### Searching crystals of space group Cm for a target density

Using PBEsol in VASP, candidates from 13 crystals of space group Cm are calculated one after the other until one has a density within 0.20 g/cm³ of 4.09 g/cm³. Candidates and their known mean atomic mass:

| candidate | mean atomic mass (u) |
|---|---|
| Sc3GaIn2N6 | 43.2 |
| Ni3CuSn2Bi | 98.0 |
| TaNbS5 | 62.0 |
| YSc4AlN6 | 31.6 |
| Al3Ga4P3N4 | 36.3 |
| ZrTi7N4 | 40.2 |
| MnCdSeS | 69.6 |
| AlGa5As6 | 68.8 |
| Nb3AsP2 | 69.3 |
| Ga2BiN3 | 65.1 |
| Na3LiC2O6 | 16.3 |
| Al2GaIn2SbAs4 | 77.5 |
| NbW3Si7Ge | 76.1 |

Previous data on crystals of space group Cm link a higher mean atomic mass to a higher density in most cases, and that steers which candidate comes next. First candidate: Al2GaIn2SbAs4, with a density of 4.93 g/cm³. The result lies above the target, so the search moves to a lower mean atomic mass. AlGa5As6, at 68.8 u, gives 5.02 g/cm³. So the rule of thumb fails for AlGa5As6, whose result moved away from the target. Other factors besides mean atomic mass are at work, and the search continues. With the value too high, TaNbS5 comes next for its lower mean atomic mass of 62.0 u, and it gives 4.17 g/cm³. That matches the target within tolerance, and the search ends with this crystal.